## The mean nearest-neighbour distance of Li2Fe3TeO8 (P6_3mc) as a function of biaxial strain in the (0001) plane

For Li2Fe3TeO8 (P6_3mc), the task is to locate the biaxial strain in the (0001) plane that gives a mean nearest-neighbour distance of 1.9987 Å, with a tolerance of 0.0009 Å. The runs are done with MACE-MPA-0 in MACE 0.3.16. It is worth keeping in mind that the runs are limited to a fixed set of settings, namely 0, +1.5, +3 and +4.5 %.

Our first run is at 0 %. It gives 1.9809 Å. As stretching a crystal usually moves its atoms apart, and the present value is too low, the search moves towards +1.5 %. With this setting we obtain 1.9884 Å.

From a straight line through the two latest points, the target should lie near +3.6 %. The closest setting available, +3 %, yields 1.9940 Å. Drawing a straight line through the last two results, we expect the target near +4.3 %. We run the closest available setting, +4.5 %, and obtain 1.9992 Å. This is within the tolerance of the target, so the search ends here.